Searching crystals that contain zinc for a wanted maximum lasting d-shell moment

We search 13 crystals that contain zinc for a maximum lasting d-shell moment of 2.17 μB, within 0.10 μB, using PBEsol+DMFT calculations in w2dynamics, one candidate after another. Before these calculations, the structures had been relaxed with another method, PBEsol. The calculations assume a paramagnet at 600 K.

Before starting, look at the maximum instantaneous d-shell moment of the candidates, which earlier calculations provide:

| candidate | max. instantaneous moment of a d shell (μB) |
|---|---|
| Mn3Zn12Fe (Im-3m) | 2.691 |
| VZn3 (Fmmm) | 3.167 |
| Zn3CuO4 (Pm-3m) | 0.963 |
| ZnMoO3 (R-3) | 1.724 |
| TiZnN2 (I-42d) | 1.335 |
| ZnFe2Co4Si (P4/nmm) | 2.721 |
| ZnCuS2 (P-4m2) | 0.515 |
| ZnCuO2 (P4/mmm) | 0.963 |
| Zn2CdCo6Si3 (Cmmm) | 1.319 |
| VZnO3 (Cmcm) | 1.590 |
| ZnNi3 (Cu3Au type) | 0.990 |
| MnZn2 (P4/mmm) | 3.027 |
| V2ZnAl5 (Cmmm) | 1.932 |

Among crystals that contain zinc, earlier results show that a larger maximum instantaneous d-shell moment mostly goes with a larger maximum lasting d-shell moment. We use this to choose the next candidate.

1. Starting with V2ZnAl5, the result is 0.39 μB.
2. Too low. A larger maximum instantaneous d-shell moment is needed, so VZn3 (3.167 μB) is next, giving 2.70 μB.
3. Next, a linear estimate from the last two results gives a maximum instantaneous d-shell moment of about 2.884 μB, so MnZn2 (3.027 μB) is calculated. It gives 2.72 μB.
4. For MnZn2, the value moved the wrong way. The maximum instantaneous d-shell moment alone does not decide the outcome, so we keep going. Since the result is too high, we pick a crystal with a smaller maximum instantaneous d-shell moment, namely Mn3Zn12Fe (2.691 μB), and get 2.20 μB.

The search among the candidates therefore ends with this crystal, whose result lies within the tolerance.